The task in this exercise is to find the biaxial strain in the (11-20) plane that brings the extinction coefficient at 193 nm of MoSe2 (P6_3/mmc) to 2.150, to within 0.005, using LDA as implemented in Elk. Before these calculations, all structures were relaxed with a different method, HSE06+D3. Calculations are available only at the following settings: 0, +0.8, +1.6 and +2.4 %.

A first calculation at 0 % returns 2.198.

Our first choice was an extreme setting, and it produced a value that is too high. Only one side of the range is left to search. Running +1.6 % gives 2.122.

A straight line through the last two runs reaches the target at about +1.01 %. The nearest available setting is +0.8 %, which gives 2.151.

That value lies close enough to the target of 2.150, and the search stops after three runs.